Which of the crystals that contain sodium has the wanted transverse speed of sound

Among 13 crystals that contain sodium, we look for a transverse speed of sound of 2.2 km/s, within 0.1 km/s. Calculations with PBEsol in VASP handle one candidate at a time. The mean atomic mass of each candidate is known in advance, as the table shows:

```
candidate                  mean atomic mass (u)
NaYSO (Pmm2)                               40.0
Na3AgBr4 (Pm-3m)                           62.1
Na4MgCdCl8 (P2/m)                          36.6
NaSbO2 (C2/c)                              44.2
NaHO (Pbcm)                                13.3
NaZnF3 (cubic perovskite)                  29.1
Na2LiSb (P6_3mc)                           43.7
NaAlSi (P4/nmm)                            26.0
NaLiHgTe2 (P-4m2)                          97.1
Na3AgO (Pm-3m)                             38.6
NaLi2P (Heusler)                           17.0
NaAgBr2 (R-3m)                             72.7
Na2SrCdSb2 (Pmc2_1)                        81.6
```

The choice of candidates draws on a trend seen in crystals that contain sodium. There, a higher mean atomic mass mostly goes with a lower transverse speed of sound.

The search opens with Na3AgO. Its transverse speed of sound is 2.4 km/s. That is too high, so the next candidate should have a higher mean atomic mass. The choice is NaSbO2, whose mean atomic mass is 44.2 u. It gives 2.2 km/s. That result is close enough to the target of 2.2 km/s. The search ends with this crystal.